This search covers 10 crystals that contain antimony. The target effective hole mass is 0.154 mₑ, within 0.010 mₑ. Candidates are calculated one after the other with rSCAN in VASP. The crystal structures were relaxed beforehand with r2SCAN, a different method. The band gap of every candidate is known from earlier calculations:

| candidate | structure | band gap (eV) |
|---|---|---|
| Rb2CuSbCl6 | Fm-3m | 0.86 |
| Al2GaSb2As | Imm2 | 0.80 |
| Ca4BiSbO | Cmcm | 1.16 |
| Rb2NaSbCl6 | Fm-3m | 3.40 |
| Al6SbAsP4 | C222 | 1.48 |
| Rb2AgSbCl6 | Fm-3m | 1.58 |
| B3SbAsP | Imm2 | 0.67 |
| Al3SbAsP | Imm2 | 1.39 |
| Ga3SbAsP | Imm2 | 0.63 |
| AlGa2SbAs2 | I-4m2 | 0.66 |

Earlier results for crystals that contain antimony show a trend. Those with a larger band gap mostly have a larger effective hole mass. This guides the choice of candidates.

First candidate: Ga3SbAsP. Its effective hole mass comes out at 0.116 mₑ.

The result is too low. Next is a crystal with a larger band gap: AlGa2SbAs2, with 0.66 eV. It gives 0.127 mₑ.

The last result is too low, so the search moves to a larger band gap. Al2GaSb2As (0.80 eV) gives 0.159 mₑ.

This is the crystal we were looking for. No further candidate is needed.